### Mean nearest-neighbour distance of Ti2CN (R-3m) and the biaxial strain in the (0001) plane required for a given value

Which biaxial strain in the (0001) plane gives Ti2CN (R-3m) a mean nearest-neighbour distance of 2.1441 Å, to a tolerance of 0.0020 Å? Runs with PBEsol in VASP 6.6.1 settle the question. Only the settings 0, +1, +2 and +3 % may be used for the runs.

The initial run is made at 0 % and gives 2.1234 Å.

The search has so far produced a value that is too low. Because stretching a crystal usually moves its atoms apart, it proceeds to +1 %, where the result is 2.1338 Å.

Linear estimation from the last two runs suggests +2.0 %. Taking the nearest available setting, +2 %, one obtains 2.1444 Å.

This falls within the tolerance of the target, so the search ends.